## Setting the Fermi velocity of Mo (bcc) by pressure

Which pressure gives Mo (bcc) a Fermi velocity of 8.174 ×10⁵ m/s? A deviation of up to 0.010 ×10⁵ m/s is accepted. The Fermi velocity is calculated with PBEsol in VASP 6.6.1. Only 0, 2.5, 5 and 7.5 GPa are open to calculation.

A first calculation at 0 GPa gives 7.976 ×10⁵ m/s. The result is too low, and the first run sat at the edge of the range. So only one direction is left. Running 2.5 GPa gives 8.043 ×10⁵ m/s. Assuming a straight line through the last two runs, the target falls at about 7.4 GPa. The nearest setting, 7.5 GPa, gives 8.170 ×10⁵ m/s. This is within the tolerance. The search ends.

All runs described above appear below, in order.

```
pressure (GPa),mean Fermi velocity (×10⁵ m/s)
0,7.976
2.5,8.043
7.5,8.170
```